For Mg2Ge (antifluorite), we look for the pressure at which the minimum direct gap equals 1.77 eV to within 0.01 eV. Each run uses r2SCAN in GPAW 26.7.0. The available runs cover 0, 0.5, 1 and 1.5 GPa and no other settings.

A first run at 0 GPa yields 1.66 eV. Run one was made at the edge of the available settings. Its value was too low, which leaves settings on one side only. Setting 0.5 GPa comes next and gives 1.71 eV. A linear estimate from the last two runs puts the target near 1.10 GPa. We run at 1 GPa, the closest available setting, and obtain 1.77 eV. With this, the target is met and the search is complete.

Table of runs to date, in the order performed:

| pressure (GPa) | minimum direct gap (eV) |
|---|---|
| 0 | 1.66 |
| 0.5 | 1.71 |
| 1 | 1.77 |